**Search for the biaxial strain in the (0001) plane that gives MgZnSn2O6 (R3) a target volume per atom**

Target: a volume per atom of 12.312 Å³ for MgZnSn2O6 (R3), within 0.020 Å³, reached by adjusting the biaxial strain in the (0001) plane. Each run is a SevenNet-0 calculation in SevenNet. Runs can be performed at the following settings only: 0, +1.2, +2.4 and +3.6 %.

A first run at 0 % gives 11.828 Å³.

The value so far is too low. Since stretching a crystal usually gives it more volume, +1.2 % was run next. It gave 11.982 Å³.

A linear estimate from the last two runs puts the target near +3.8 %. The closest setting available is +3.6 %, which gives 12.303 Å³.

The target of 12.312 Å³ is met within the tolerance. The search is complete after three runs.